## Choosing the thickness of a film with (11-20) faces for CdPbTeSe (P3m1) to reach a set minimum direct gap

The question here is at which thickness of a film with (11-20) faces the minimum direct gap of CdPbTeSe (P3m1) reaches 1.400 eV, within 0.040 eV. We answer it with PBEsol calculations in GPAW 26.7.0. Only the settings 4.6, 6.9, 9.2 and 11.6 Å were available for the runs.

We begin at 6.9 Å, which yields 1.743 eV.

Because the value lies above the target and the direction is not yet known, we add a run at 4.6 Å. It yields 2.213 eV.

Since the step increased the distance to the target, the next setting is 9.2 Å, on the other side. It gives 1.555 eV.

The last step went the right way but not far enough, so the next run is at 11.6 Å, further on. It gives 1.406 eV.

This lies within the tolerance, which completes the search.